Among 12 films that contain indium, one with an ionisation energy of 5.310 eV to within 0.030 eV is sought. Candidates are calculated one after another, using r2SCAN in VASP. Structural relaxation preceded the calculations and was carried out with PBE. The band gap of each candidate is known from earlier calculations and is listed below.

```
candidate           crystal structure    film  band gap (eV)
AlIn2P3(10-10)                  P-3m1   6.6 Å          0.310
Al2Ga2InSb5(11-20)                R3m   4.5 Å          1.398
GaIn2SbP2(11-20)                 P3m1   8.5 Å          1.175
AlGa2In3N6(10-10)                P31m  15.2 Å          0.992
AlInSbP(11-20)                   P3m1   6.5 Å          1.034
Ga2In3P5(100)                   I-4m2   4.1 Å          1.661
AlGa2In2P5(11-20)                 R3m   4.0 Å          2.240
In5As2P3(11-20)                   R3m   4.3 Å          2.015
AgInTe2(100)                  P-42_1m  11.0 Å          0.578
Al4InSb5(11-20)                   R3m   4.5 Å          1.631
GaInN2(110)                     I-42d   6.8 Å          1.040
LiInTe2(110)                    I-42d   9.2 Å          2.031
```

Within films that contain indium, earlier results associate a larger band gap mostly with a higher ionisation energy, which guides the choice.

The first candidate is Ga2In3P5(100), with a calculated ionisation energy of 5.549 eV. As the result lies above the target, GaIn2SbP2(11-20) is chosen next for its smaller band gap of 1.175 eV. It yields 5.066 eV. From the last two results, a linear estimate locates the target at a band gap of about 1.421 eV. Al2Ga2InSb5(11-20), at 1.398 eV, is the closest candidate left and gives 5.173 eV. A straight line through the last two results places the target at a band gap of about 1.684 eV. Of the remaining candidates, Al4InSb5(11-20) comes closest, at 1.631 eV, and gives 5.300 eV. This meets the target within the tolerance, and the crystal sought is thus identified.